The question is which biaxial strain in the (001) plane gives Al2O3 (C2/m) a volume per atom of 9.252 Å³, to within 0.020 Å³. I answered it with PBEsol calculations in Quantum ESPRESSO 7.5. Runs are only available at -1.6, -0.8, 0, +0.8 and +1.6 %.

A first run at +1.6 % gives 9.684 Å³. So far the result is too high. Because stretching a crystal usually gives it more volume, the setting moves to +0.8 %, which gives 9.570 Å³. Drawing a straight line through the last two results gives about −1.43 %. At −1.6 %, the closest setting, the result is 9.247 Å³. That is within the tolerance, so the search stops here.